At which thickness of a film with (001) faces does the ionisation energy of Ag2SeO4 (Fddd) come to 6.58 eV, within 0.02 eV? r2SCAN calculations in the unnamed plane-wave code were used to find out. Only the settings 6.3, 9.4, 12.5 and 15.7 Å were available for runs.

A first calculation at 12.5 Å returned 6.52 eV.

The first value was below the target. A probe at 9.4 Å was made next and yielded 6.58 eV. That value lay within the tolerance, and the search was closed.